The task is to find the biaxial strain in the (0001) plane at which Si3Sn (P3m1) has a volume per atom of 23.3 Å³. A deviation of 0.1 Å³ is allowed. Each run uses PBE in VASP. The calculations can be done only at -1.6, -0.8, 0, +0.8 and +1.6 %.

The first setting tried is 0 %. It yields 23.9 Å³. The last result was too high. The next step follows from the fact that stretching a crystal usually gives it more volume. We therefore try -1.6 %. The run gives 23.3 Å³. This result matches 23.3 Å³ within the tolerance. So the search is complete.